I want to find the biaxial strain in the (001) plane at which TaNbSe8 (P422) has a volume per atom of 21.7 Å³, within 0.1 Å³. For this, I run PET-OMAD-S calculations in UPET. The protocol allows runs at -2.25, -1.5, -0.75 and 0 % and at no other settings.

I start at 0 %. The result is 22.0 Å³. The last run left the value too high. Given that stretching a crystal usually gives it more volume, the next setting should be −1.5 %. With it I get 21.4 Å³. Drawing a straight line through the last two runs puts the target at roughly −0.75 %. I take −0.75 %, the nearest available, and get 21.7 Å³. The target of 21.7 Å³ is reached at −0.75 %, with 21.7 Å³. This concludes the search after three runs.